Which of these 9 crystals that contain indium reaches a minimum direct gap of 1.978 eV, within 0.050 eV? Candidates are calculated singly with PBEsol+D3 in GPAW. A separate method, PBEsol, was used to relax the structures first. For each candidate, the mean atomic mass is given:

```
candidate   structure  mean atomic mass (u)
Al2GaInO6          Pm                  33.5
Rb2InAgF6       Fm-3m                  50.8
AlGaIn2O6          R3                  42.2
Al3InP4         P-4m2                  40.0
In4AsP3            Cm                  78.4
Al2InAsP2        P3m1                  50.9
Al2GaInSe6         Pm                  71.2
Al2GaInN4        P3m1                  36.8
GaInP2          I-42d                  61.6
```

Guide: in earlier results for crystals that contain indium, the minimum direct gap is mostly smaller where the mean atomic mass is higher.

The search begins with Rb2InAgF6, giving 1.526 eV.

To bring the value up, we choose a lower mean atomic mass. Al3InP4 has 40.0 u and gives 1.460 eV.

The result for Al3InP4 moved away from the target, against the rule of thumb, so mean atomic mass is not all that counts. The search goes on. Since the value is too low, Al2GaInO6 follows, its mean atomic mass being lower at 33.5 u. It yields 1.958 eV.

This is the one looked for. It agrees with 1.978 eV within the tolerance.